**Screening of crystals that contain oxygen for a given band gap**

This report covers a search among 13 crystals that contain oxygen for a band gap of 3.53 eV within 0.20 eV. Each candidate is calculated separately with r2SCAN+D3(BJ) in VASP. All structures were first relaxed with PBEsol and then used as input. The known mean atomic mass of each candidate is listed below.

| candidate | mean atomic mass (u) |
|---|---|
| KSbO3 (Fd-3m) | 42 |
| BaGeO3 (cubic perovskite) | 52 |
| In2SiGeO7 (Cm) | 40 |
| SiGeO4 (C2/m) | 27 |
| GeO2 (P6_422) | 35 |
| Al2O3 (R-3c) | 20 |
| Li2O (antifluorite) | 10 |
| InSnBrO3 (Pmmm) | 60 |
| SiGeSb2O (Cc) | 72 |
| GaAgSO (Pmm2) | 56 |
| MgCd3O4 (Amm2) | 53 |
| ZnSn5O6 (P-3m1) | 63 |
| KMg2BO3F2 (R32) | 21 |

In earlier results for crystals that contain oxygen, mean atomic masses and band gaps mostly moved in opposite directions: a higher mean atomic mass, a smaller band gap. This trend guides the selection here.

Run 1: InSnBrO3, 0.00 eV. The result is too low. GeO2, with a lower mean atomic mass (35 u), follows and gives 3.61 eV. This crystal meets the target, and no further candidates need to be checked.